Which of 12 crystals of space group P4/nmm has a bulk modulus of 56.0 GPa, within 6.0 GPa? To find out, I calculated the bulk modulus for one candidate at a time. I used EAM in LAMMPS 22 Jul 2025.

The table below lists the volume per atom of each candidate. These values come from earlier calculations.

```
candidate  volume per atom (Å³)
Cu2Ag3                    15.29
CoPt                      12.92
CoNiPd4                   13.70
AgPb                      23.59
CoNiPt4                   13.52
WMo                       15.82
Ta4Co2WMo                 15.89
NiPd                      13.03
CoNiPt                    12.02
Ti2CoCu                   14.53
CoAg                      14.22
TiTaCu                    16.16
```

Among crystals of space group P4/nmm, a larger volume per atom mostly goes with a lower bulk modulus. This is known from earlier results. It helps us choose the next candidate.

First, NiPd is calculated. The result is 159.3 GPa. The value lies above the target. A crystal with a larger volume per atom is therefore next. This is TiTaCu, at 16.16 Å³. The result is 106.5 GPa. This result is too high. So the next candidate should have a larger volume per atom. I chose AgPb, with a volume per atom of 23.59 Å³. It gives 58.9 GPa. The target of 56.0 GPa is met within the tolerance. The search over crystals took three runs.